This section describes a search over 8 crystals that contain lithium. The target is a formation energy of −1.369 eV/atom, with a tolerance of 0.090 eV/atom, and each formation energy is computed with r2SCAN in VASP, one candidate at a time. For each candidate, the mean nearest-neighbour distance from earlier calculations is listed here.

```
candidate   structure  mean nearest-neighbour distance (Å)
Li3Ge2         P4/mbm                                2.604
LiNb2AlO6        Pmm2                                1.848
Li2S         P6_3/mmc                                2.293
Li2Ga5         P4/mbm                                2.694
LiSi2N3        Cmc2_1                                1.767
Li2TaBiO6          R3                                1.976
Li3ScCl4F2     I4/mmm                                2.164
Li2GaBiO4       P-3m1                                1.886
```

In crystals that contain lithium, as earlier results show, the formation energy is mostly higher when the mean nearest-neighbour distance is larger. This served as our guide in the search.

The first candidate is Li3ScCl4F2, and its formation energy comes out as −2.580 eV/atom. Too low, so we move to a larger mean nearest-neighbour distance. The candidate Li3Ge2 has 2.604 Å and gives −0.283 eV/atom. The next candidate is chosen with a straight line through the last two results, which meets the target at a mean nearest-neighbour distance of about 2.396 Å. This is closest to Li2S (2.293 Å), which gives −1.356 eV/atom. This crystal is the one the search was after. Finding it took three runs in total.